# Ba2SnO4 (I4/mmm): strain along [110] under uniaxial stress required for a target volume per atom

The strain along [110] under uniaxial stress is sought at which Ba2SnO4 (I4/mmm) has a volume per atom of 17.065 Å³, within 0.010 Å³, using calculations with PBEsol in CP2K. Calculations are available only at -1, 0, +1 and +2 %.

Starting at −1 %, the result is 16.882 Å³. The value so far is too low. Since stretching a crystal usually gives it more volume, the next setting is 0 %, which gives 16.975 Å³.

A straight line through the last two runs reaches the target at about +1.0 %. The nearest available setting, +1 %, gives 17.069 Å³. This is close enough to the target, and three runs suffice.

Each run described above appears in the table below, in the order carried out.

| strain (%) | volume per atom (Å³) |
|---|---|
| −1 | 16.882 |
| 0 | 16.975 |
| 1 | 17.069 |